## Finding the biaxial strain in the (010) plane that gives TaWSi2Ge2 (C2/m) a chosen density

We want to find the biaxial strain in the (010) plane at which TaWSi2Ge2 (C2/m) has a density of 10.614 g/cm³, within 0.020 g/cm³. To find it, we use calculations with PBEsol, carried out in Quantum ESPRESSO. Calculations are available only at the following settings: 0, +1, +2 and +3 %.

The search begins at 0 %, where the result is 10.738 g/cm³. The value so far is too high. Since stretching a crystal usually lowers its density, the next setting should lie on the side this indicates, so we try +2 %. It gives 10.494 g/cm³. If we draw a straight line through the last two results, it meets the target near +1.0 %. We run at +1 %, the closest setting available, and obtain 10.612 g/cm³. The result lies within the tolerance, so no further runs are needed.